Calculations in VASP 6.6.1 with PBE are used here. They should find the biaxial strain in the (001) plane at which Cu2GePbSe4 (I-4) reaches a volume per atom of 25.3 Å³, within 0.1 Å³. Each run must use one of the listed settings. These are -4.5, -3, -1.5 and 0 %.

Run one is at −1.5 %. It yields 25.9 Å³. Our value is too high. Because stretching a crystal usually gives it more volume, the search moves toward −4.5 %. That run gives 25.3 Å³. Close enough. The target of 25.3 Å³ is reached, and the search ends after two runs.